The mean nearest-neighbour distance of BaTi2PbO6 (Amm2) should come to 2.0261 Å, within 0.0006 Å. I searched for the strain along [010] under uniaxial stress that does this, using SCAN in VASP. Keep in mind that the settings are limited to 0, +0.8, +1.6 and +2.4 %.

I started at 0 %. That gave 2.0380 Å. The value from the first run was too high, and that run already used an extreme setting. So the search can only go one way. +0.8 % comes next and gives 2.0337 Å.

A straight line through the last two runs reaches the target at about +2.21 %. The nearest available setting is +2.4 %. It gave 2.0262 Å. This lies within the tolerance of the target. The search took three runs.